The workflow calculates the minimum direct gap of 14 crystals that contain tellurium, one at a time. It stops when a result lies within 0.09 eV of 1.37 eV. The calculations use WC in FLEUR MaX-R8.1. The structures used here come from a prior relaxation with PBE.

The following table lists the mean atomic mass of the candidates, which is already known.

| candidate | structure | mean atomic mass (u) |
|---|---|---|
| NaLaTeSe | R3m | 92 |
| B2TeS2 | I4_1md | 43 |
| ZnPbTeSe | P3m1 | 120 |
| MgTe | wurtzite | 76 |
| ZnBeTeSe | P3m1 | 70 |
| LaAgTeS | P2_1/c | 102 |
| Li2Te | antifluorite | 47 |
| MgCdTe2 | I-42d | 98 |
| Mg4Te3S | P-4m2 | 64 |
| Li2ZrTeO6 | R3 | 33 |
| MgHgTe2 | P6_3mc | 120 |
| Na2Te | Pnma | 58 |
| MgCdTe2 | P-4m2 | 98 |
| Pb5Te4Se | C2/m | 163 |

In earlier results for crystals that contain tellurium, the mean atomic mass and the minimum direct gap mostly move in opposite directions. Candidates with a higher mean atomic mass are therefore expected to have a smaller minimum direct gap. This guides the choice. The search begins with Mg4Te3S, which gives a minimum direct gap of 1.97 eV. This result is too high. The next candidate therefore has a higher mean atomic mass. It is NaLaTeSe, with a mean atomic mass of 92 u. Its result is 2.23 eV. The rule of thumb fails for NaLaTeSe, whose result moved away from the target. This shows that the mean atomic mass does not explain everything. The search proceeds. Since the value is too high, the next crystal needs a higher mean atomic mass. ZnPbTeSe has a mean atomic mass of 120 u. Its calculated value is 0.85 eV. A linear estimate from the last two results points to a mean atomic mass of about 109 u. The closest remaining candidate is LaAgTeS, with 102 u. Its result is 0.65 eV. The result for LaAgTeS moved away from the target, against the rule of thumb. So the mean atomic mass is not all that counts. The search continues. Since the value is too low, the next crystal needs a lower mean atomic mass. MgCdTe2 (I-42d) has a mean atomic mass of 98 u. Its calculated value is 1.33 eV. Its result matches the target of 1.37 eV within the tolerance. This crystal is the one sought.